Among 12 crystals that contain aluminium, we look for a minimum direct gap of 1.549 eV, within 0.080 eV. Calculations with PBE+D3 in PySCF handle one candidate at a time. The crystal structures were relaxed beforehand with PBE. Each candidate comes with a known mean atomic mass:

| candidate | mean atomic mass (u) |
|---|---|
| AlInAsP (Pmm2) | 61.92 |
| GaAlN2 (P3m1) | 31.18 |
| AlGa2InO6 (R3) | 37.72 |
| GaAlAs2 (Pmn2_1) | 61.64 |
| AlGa3P4 (P3m1) | 45.01 |
| Al2AsP (P-4m2) | 39.96 |
| Al2O3 (R-3c) | 20.39 |
| GaAlP2 (Pmn2_1) | 39.66 |
| GaAlSb2 (Pmn2_1) | 85.06 |
| GaAlN2 (Pmn2_1) | 31.18 |
| Ga3AlAs4 (P3m1) | 66.98 |
| Al2AsP (P3m1) | 39.96 |

The choice of candidates draws on a trend seen in crystals that contain aluminium. There, a higher mean atomic mass mostly goes with a smaller minimum direct gap.

Starting with GaAlAs2, we get 0.930 eV. The result is too low. The next pick is AlGa3P4, with a lower mean atomic mass of 45.01 u. It returns 1.406 eV. This is below the target. A candidate with a lower mean atomic mass should help, and Al2AsP (P-4m2) has one, at 39.96 u. Its result is 1.556 eV. This crystal is the one the search was looking for.